## Thickness of a film with (11-20) faces as a means to set the density of states near the Fermi level of FeCu (R-3m)

For FeCu (R-3m), the density of states near the Fermi level is to reach 0.85 states/eV per atom, within 0.01 states/eV per atom. The thickness of a film with (11-20) faces needed for this is found with PBEsol calculations in Quantum ESPRESSO. The calculations cover only the settings 4.9, 6.2, 7.4 and 8.7 Å.

The first setting is 4.9 Å. It gives 0.90 states/eV per atom.
Too high a result at the end of the range leaves only one direction open. The first run gave such a result. The next run therefore uses 6.2 Å. It yields 0.87 states/eV per atom.
The result moved the right way, not far enough. The search goes on to 7.4 Å, which gives 0.85 states/eV per atom.
With this, the target is reached. Three runs were needed in total.